## Finding the biaxial strain in the (0001) plane that gives Ge3I4Br2 (P-3m1) its wanted volume per atom

For Ge3I4Br2 (P-3m1), we search for the biaxial strain in the (0001) plane that yields a volume per atom of 32.85 Å³ within 0.08 Å³, running rev-vdW-DF2 calculations in VASP. Runs are available at -2, -1, 0, +1 and +2 % and at no other settings.

At 0 %, the first calculation yields 33.75 Å³. The value so far is too high. Since stretching a crystal usually gives it more volume, the search moves to -1 %, which gives 33.33 Å³. From the last two runs, a linear estimate gives about -2.1 %. The nearest setting we can use is -2 %, which yields 32.90 Å³. This meets the target of 32.85 Å³ within the tolerance, so no further runs are needed.

The next table sets out each of these runs in the order in which they were performed.

```
strain (%)  volume per atom (Å³)
0                          33.75
-1                         33.33
-2                         32.90
```